## Locating a chosen minimum direct gap among crystals that contain oxygen

The search concerns 12 crystals that contain oxygen, and the goal is a minimum direct gap of 3.2 eV, within 0.1 eV. With optB88-vdW in VASP, the candidates are calculated one at a time. The crystal structures had been relaxed beforehand with rVV10. The table below lists the mean atomic mass of each candidate, which is already known.

| candidate | structure | mean atomic mass (u) |
|---|---|---|
| MoO3 | P2_1/c | 36.0 |
| WMoO6 | Pm | 47.0 |
| WMoO6 | P2_1/m | 47.0 |
| CdSn5O6 | Pm | 66.8 |
| In2Ge2O5 | P-3m1 | 50.5 |
| CdSnO2 | P4/nmm | 65.8 |
| MoO3 | Pnma | 36.0 |
| MgHfGe2O5 | P3m1 | 47.6 |
| MoO3 | P2_1/m | 36.0 |
| WMo3O12 | Pm | 41.5 |
| H17C20N2ClO4 | P1 | 8.7 |
| Sc2Ge2O5 | P-3m1 | 35.0 |

Earlier results for crystals that contain oxygen show that those with a higher mean atomic mass mostly have a smaller minimum direct gap. This trend guides the choice of candidates. The first candidate is MoO3 (P2_1/c), whose minimum direct gap comes out at 1.7 eV. The result lies below the target. The next candidate therefore has a lower mean atomic mass, namely H17C20N2ClO4 at 8.7 u, and gives 3.2 eV. Since this falls within the tolerance, the search is complete and this crystal is the answer.